For TaRuWMo (F-43m), the aim was to find the biaxial strain in the (001) plane at which the mean nearest-neighbour distance reaches 2.783 Å, to within 0.002 Å. The calculations were made with PBE in SIESTA. Only the settings 0, +1, +2 and +3 % can be run, and no values in between.

The first run, at 0 %, gave 2.747 Å. It is known that stretching a crystal usually moves its atoms apart. As the value was too low, the next run used +1 %, and the result was 2.758 Å. A linear estimate based on the last two runs gives about +3.3 %, so I took the nearest available setting, +3 %. It gave 2.782 Å. With this result the target is met within the tolerance, after three runs.

For completeness, the table below gives every run, in the order in which it was carried out.

\begin{tabular}{lr}
\hline
strain (\%) & mean nearest-neighbour distance (Å) \\
\hline
0 & 2.747 \\
1 & 2.758 \\
3 & 2.782 \\
\hline
\end{tabular}